# The share of Pb replaced by Si required for a chosen lattice parameter a in Mg2Pb (antifluorite)

The lattice parameter a of Mg2Pb (antifluorite) depends on the share of Pb replaced by Si. We seek the setting that gives 6.3053 Å, within 0.0300 Å, using calculations with PBEsol in VASP. Runs may be carried out at 0, 25, 50, 75 and 100 %, and at no other settings.

A first calculation at 25 % gives a value of 6.6968 Å.

The result lies above the target. To learn in which direction to move, we make a second run at 75 % and obtain 6.4470 Å.

We have moved the right way but have not yet gone far enough. A run at 100 % gives 6.3238 Å.

This agrees with the target within the tolerance, and the search concludes.